For Mg2Ge (antifluorite), what pressure gives a density of 3.188 g/cm³ within 0.004 g/cm³? Calculations with r2SCAN, done in GPAW 26.7.0, will tell us. The calculations can only be run at the following settings: 0, 0.5, 1 and 1.5 GPa.

The first run, at 0 GPa, gives 3.110 g/cm³.

The result so far is too low. Since pressure raises the density, the next setting should lie on the side that corrects this, so we ran 1 GPa, which gave 3.164 g/cm³.

Drawing a straight line through the last two results, we expect the target near 1.44 GPa. We take the closest setting we can, 1.5 GPa, and get 3.190 g/cm³.

This result meets the target within the tolerance, so we stopped the search at this point.